**The thickness of a film with (001) faces required for a set band gap in MgO (rock salt)**

Problem: find the thickness of a film with (001) faces for which the band gap of MgO (rock salt) equals 4.257 eV within a tolerance of 0.009 eV. Calculations use r2SCAN in VASP. Consider only 6.3, 8.4, 10.5 and 12.6 Å, since runs at any other setting are not possible here.

The run at 10.5 Å returns 4.297 eV. Too high. To learn which way to move, a second run follows at 6.3 Å, giving 4.154 eV. We next take 8.4 Å, between 6.3 Å and 10.5 Å, whose results enclose the target. It gives 4.251 eV. This lies within the tolerance, and the search ends.